This page records a search for the pressure that brings the volume per atom of IrO2 (rutile) to 10.377 Å³ (tolerance 0.020 Å³), using PET-OMAD-S as implemented in UPET. Runs can be carried out at 0, 3, 6, 9 and 12 GPa and at no other settings.

At 0 GPa, the initial calculation yields 10.524 Å³. The result up to this point is too high. Given that pressure lowers the volume per atom, the setting 3 GPa is taken next, and it gives 10.415 Å³. Since the last change was in the correct direction but insufficient, 6 GPa is tried next and yields 10.312 Å³. Neither 3 GPa nor 6 GPa, the two neighbouring settings whose results enclose 10.377 Å³, comes within the tolerance. The nearer result belongs to 3 GPa and amounts to 10.415 Å³. A linear estimate between the two points gives about 4.1 GPa for the target.